We want to find the strain along [001] under uniaxial stress at which SnO2 (rutile) has a minimum direct gap of 0.95 eV, give or take 0.01 eV. To get there, we run PBEsol in VASP. We can only run it at -3, -2, -1 and 0 %, so those are the settings to pick from.

The first run, at 0 %, gives 0.88 eV. Too low on the first try, and that was at the end of the range, so there is nothing further in that direction. We go to -1 %, which comes out at 0.95 eV. This result meets the target within the tolerance, and with two runs made, we're finished.